Which of 9 crystals that contain gallium has a band gap of 3.0 eV, within 0.1 eV? This was determined by calculating the band gap of one candidate at a time in the unnamed plane-wave code with r2SCAN+D3(BJ)-ATM. Structural relaxation was done separately with r2SCAN, and the relaxed structures were used as input.

For each candidate, the mean atomic mass is already available:

| candidate | structure | mean atomic mass (u) |
|---|---|---|
| Ga2O3 | C2/m | 37.49 |
| Ga4B3Sb7 | R3m | 83.12 |
| Ga3Sb2As | Imm2 | 87.94 |
| Ga3Pd7 | C2/m | 95.41 |
| Ga3Sb2P | Imm2 | 80.61 |
| GaIn4Sb5 | I-4m2 | 113.78 |
| GaInS3 | R3c | 56.14 |
| GaCd2AgS4 | I-42m | 66.33 |
| ScGaSiGeO7 | P1 | 29.76 |

Earlier results for crystals that contain gallium indicate that those with a higher mean atomic mass mostly have a smaller band gap, and the choice was guided by this.

For Ga3Sb2As, taken as the first candidate, 0.3 eV is obtained.

This is too low, so a crystal with a lower mean atomic mass is taken next: ScGaSiGeO7, with a mean atomic mass of 29.76 u. It gives 4.6 eV.

From a straight line through the two most recent results, a mean atomic mass of about 51.41 u is expected to meet the target. GaInS3, with 56.14 u, is nearest among those left and yields 0.8 eV.

The linear estimate based on the last two points gives a mean atomic mass of about 40.87 u. Among the candidates not yet calculated, Ga2O3 is closest at 37.49 u. It gives 3.0 eV.

The search is complete: Ga2O3 gives 3.0 eV, after four runs in total.